The target is an electron affinity of 2.999 eV for Mg4TeSe3 (R3m), within 0.010 eV, and the setting to find is the thickness of a film with (11-20) faces. The runs used HSE06 in VASP 6.6.1. The structures used here were relaxed beforehand with PBE. Settings other than 4.3, 6.5, 8.7 and 10.8 Å cannot be run.

Run one, at 8.7 Å: 3.239 eV. Since the result is too high and a single run shows no direction, I ran 10.8 Å next. It gives 3.250 eV. Wrong direction. The next run is at 4.3 Å, on the opposite side, and gives 3.003 eV. That is close enough to 2.999 eV, so no further runs are needed.